The question is which of 8 films with (0001) faces has an electron affinity of 5.622 eV, within 0.100 eV. I calculated the electron affinity one candidate at a time with PBEsol in SIESTA. I took the crystal structures from an earlier relaxation with PBE and did not relax them again. For each candidate, the band gap is known from earlier calculations and is shown below.

| candidate | crystal structure | film | band gap (eV) |
|---|---|---|---|
| LiTaO3(0001) | R-3 | 9.7 Å | 4.46 |
| InCu3O2(0001) | R-3m | 13.1 Å | 0.42 |
| Ge3N4(0001) | P6_3/m | 4.7 Å | 0.38 |
| Si3N4(0001) | P6_3/m | 7.3 Å | 1.73 |
| Ge(0001) | P6_3/mmc | 6.7 Å, H-capped | 0.47 |
| In2S3(0001) | R-3c | 11.9 Å | 0.79 |
| Y2O3(0001) | R-3c | 10.1 Å | 3.00 |
| GaInO3(0001) | R-3 | 19.1 Å | 1.44 |

I chose the next candidate using a trend from earlier results: for films with (0001) faces, a larger band gap mostly means a smaller electron affinity.

First I calculated Si3N4(0001) and got 3.980 eV. That is too low. The next candidate has a smaller band gap. It is Ge3N4(0001), at 0.38 eV, and it gives 5.628 eV. This is the one, and the search ends here.